Target: a strain normal to the plane of 0.56 % for MnCoGe (P6_3/mmc), within 0.10 %. Setting varied: biaxial strain in the (0001) plane. Method: PBEsol in Quantum ESPRESSO. Values are available at -2, -1, +1 and +2 %. Other settings have no entries.

We start at +2 %. This gives −0.97 %. So far the result is too low. We know that a crystal that is stretched in a plane usually gets thinner across it. This points to +1 %, which gives −0.50 %. The last two runs give a linear estimate of about −1.3 %. The next run is at −1 %, the nearest available setting. It gives 0.52 %. This matches the target of 0.56 % within the tolerance. The search stops after three runs.